# ZrHfS4 (single layer): adjusting biaxial strain in its plane to reach a set minimum direct gap

Runs with PW91 in SIESTA search for the biaxial strain in its plane that brings the minimum direct gap of ZrHfS4 (single layer) to 1.045 eV, within 0.030 eV. Before these calculations, all structures had been relaxed with r2SCAN. The available settings are -3, -1.5, 0, +1.5 and +3 %, and nothing in between can be run.

Run one: 0 %, giving 1.206 eV. The value exceeds the target. To find the direction, a second run is made at −3 %. Result: 0.842 eV. A straight line through the last two runs reaches the target near −1.3 %. The nearest available setting is −1.5 %, which gives 1.034 eV. This lies within the tolerance. Done in three runs.